Which pressure gives PbSe (rock salt) a mean nearest-neighbour distance of 3.07 Å, to within 0.01 Å? Calculations with r2SCAN in VASP 6.6.1 are used to find out. Consider only 0, 1, 2 and 4 GPa, since runs at any other setting are not possible here.

We begin at 0 GPa and obtain 3.09 Å.

The value so far is too high. Since pressure usually brings the atoms closer together, the next setting is 2 GPa. It gives 3.05 Å.

A linear estimate based on the last two runs gives about 1.0 GPa. At 1 GPa, the nearest available setting, the result is 3.07 Å.

This meets the target of 3.07 Å within the tolerance. The search ends after three runs.